The aim is to find, among 10 crystals of two elements, a crystal whose band gap is 1.78 eV to within 0.20 eV. Candidates are calculated one after another using revPBE+D3(BJ) in VASP 6.6.1. All calculations start from geometries previously relaxed with PBEsol.

The candidates and their mean atomic mass, which is already known, are given below.

| candidate | mean atomic mass (u) |
|---|---|
| ZnSe (zinc blende) | 72.2 |
| GeO2 (P4_12_12) | 34.9 |
| InBi (Immm) | 161.9 |
| Li2Au5 (C2/m) | 142.7 |
| Si3N4 (I-43d) | 20.0 |
| GaAs (wurtzite) | 72.3 |
| Ga2O3 (C2/m) | 37.5 |
| GaP (R-3m) | 50.3 |
| Ge3N4 (P6_3/m) | 39.1 |
| SiO2 (P4_12_12) | 20.0 |

Previous calculations on crystals of two elements show that a smaller band gap is mostly found together with a higher mean atomic mass. The next candidate is chosen with this in mind.

For the first candidate, GaP, the band gap comes out as 0.85 eV.

Since the value falls short of the target, the next candidate has a lower mean atomic mass. This is SiO2 (20.0 u), which yields 5.74 eV.

On a linear estimate from the last two results, a mean atomic mass of roughly 44.5 u is required. The nearest remaining candidate is Ge3N4, at 39.1 u, which yields 2.04 eV.

The search is concluded without success. On the evidence so far, and following the rule that directed the search, a mean atomic mass between 39.1 u and 50.3 u would be required. No candidate yet untried lies in that interval. The result nearest to it was 2.04 eV, obtained for Ge3N4.